The target was a minimum direct gap of 1.6 eV, with a tolerance of 0.1 eV, and the candidates were 11 crystals that contain arsenic. Each run used MS2 in VASP 6.6.1 and covered a single candidate. We took the crystal structures as previously relaxed with PBE.

The table below listed the candidates with their mean atomic mass, which was known before the search began.

```
candidate          mean atomic mass (u)
AlInAsP (R3m)                     61.92
In3AsP2 (Imm2)                    80.22
Ga7AsP6 (R3m)                     53.49
Ga2AsP (P2_1/m)                   61.34
Ba2As2O5 (P2_1/c)                 56.06
AlGaIn2As4 (Cm)                   78.25
Hg2As3I (C2/c)                   125.47
CdAs2O6 (P-31m)                   39.81
V2MnCoAs2 (R3m)                   60.93
CaLiAs (P-62m)                    40.65
KNaGeAs2 (Ima2)                   56.91
```

Among crystals that contain arsenic, earlier results showed that the minimum direct gap was mostly smaller where the mean atomic mass was higher. The search followed this trend. The search started with CdAs2O6. Its minimum direct gap was 2.5 eV. Being too high, the result led to the choice of Ga2AsP, a crystal with a higher mean atomic mass of 61.34 u, which yielded 0.8 eV. The linear estimate from the last two runs was a mean atomic mass of about 51.21 u. Among the crystals left, Ga7AsP6, at 53.49 u, was nearest, and its calculation gave 1.6 eV. The value was close enough to 1.6 eV, and the search stopped with this crystal.